We look for a crystal among 14 crystals that contain zinc whose mean nearest-neighbour distance is 2.12 Å, within 0.03 Å. The mean nearest-neighbour distance is calculated with MACE-MPA-0, using MACE 0.3.16, for one candidate after the other. The table below lists the mean atomic mass of each candidate, which is already known.

| candidate | structure | mean atomic mass (u) |
|---|---|---|
| La2ZnNiO6 | R-3 | 50 |
| ZnSnO3 | Pca2_1 | 46 |
| CaZn5O6 | P3m1 | 39 |
| Mg8ZnCdO10 | C2/m | 27 |
| ZnNi6Ge | P4/mmm | 61 |
| Mg4ZnO5 | C2/m | 24 |
| Ba3ZnO | Pm-3m | 99 |
| MgZn3O4 | R3m | 36 |
| Mg3Zn2CuO6 | Cm | 30 |
| MnZn2Al2Ni3 | P4mm | 52 |
| ZnCd2Te3 | I-4m2 | 112 |
| ZnPbSeS | R3m | 96 |
| ZnCdTeSe | I2_12_12_1 | 96 |
| Zn5TeSe2S2 | R3m | 68 |

For crystals that contain zinc, a higher mean atomic mass has mostly gone together with a larger mean nearest-neighbour distance in earlier results, and this helps us decide which candidate to try.

A first calculation for ZnCd2Te3 gives 2.79 Å. The value lies above the target. We therefore choose a crystal with a lower mean atomic mass, namely MnZn2Al2Ni3 (52 u), which gives 2.51 Å. That is too high. Moving to a lower mean atomic mass, we take Mg8ZnCdO10, whose mean atomic mass is 27 u. Its result is 2.10 Å. This result meets the tolerance, so this crystal is the one we wanted.